The effective electron mass of 11 crystals of four elements is not yet known. One with 0.202 mₑ, within 0.009 mₑ, is wanted. They are calculated one at a time with LDA in SIESTA.

Earlier calculations provide the band gap of every candidate. The table shows them.

```
candidate	band gap (eV)
AlGaSbP (P3m1)	0.3
Mg2SiGeN4 (Pc)	3.6
ZnGa4CdO8 (F-43m)	2.2
Mg2SiGeO6 (R3)	4.6
Sc2AlInN4 (P3m1)	2.0
CuTeCN (P6_3mc)	1.5
AlB2PN2 (I-4m2)	0.9
MgZnBr3Cl (P-1)	3.6
GeSnBi4Te8 (C2/m)	0.3
ZnCdGeO4 (Imma)	0.6
Ba4ZrPb3O12 (Im-3m)	0.8
```

Earlier results for crystals of four elements show that a larger band gap mostly goes with a larger effective electron mass. This guides the choice among the candidates.

1. The search starts with MgZnBr3Cl, whose effective electron mass is 0.328 mₑ.
2. The result is above the target, so a crystal with a smaller band gap comes next. This is ZnGa4CdO8, with 2.2 eV. Its result is 0.228 mₑ.
3. By a straight line through the last two results, the target lies near a band gap of 1.8 eV. Sc2AlInN4 comes closest among the rest (2.0 eV) and gives 0.267 mₑ.
4. Sc2AlInN4 moved the result the wrong way despite its band gap. The band gap does not decide everything. The search continues. Since the result is too high, CuTeCN is chosen next for its smaller band gap of 1.5 eV, and it gives 0.909 mₑ.
5. The rule of thumb fails for CuTeCN, since the result moved away from the target. More than the band gap plays a role. The search goes on. Since the value exceeds the target, the search moves to AlGaSbP, whose band gap of 0.3 eV is smaller. Its result is 0.194 mₑ.

Its value meets the target of 0.202 mₑ. This is the crystal that was looked for.